Task: find the biaxial strain in the (0001) plane that gave La2HfPbO6 (R-3) a volume per atom of 16.804 Å³, to within 0.050 Å³. The calculations were done with PET-MAD-S 1.6 in UPET 0.3.1. The available settings were -1.5, 0, +1.5 and +3 %, and no calculations were made between or beyond them.

A first run was made at 0 %. It gave 16.140 Å³. Given a value that was too low, and given that stretching a crystal usually gives it more volume, the search moved to +1.5 %. The calculation returned 16.438 Å³. Treating the last two results as lying on a straight line gave an estimate of about +3.3 %, so the next run was made at +3 %, yielding 16.788 Å³. The value was within the tolerance of the target, which ended the search.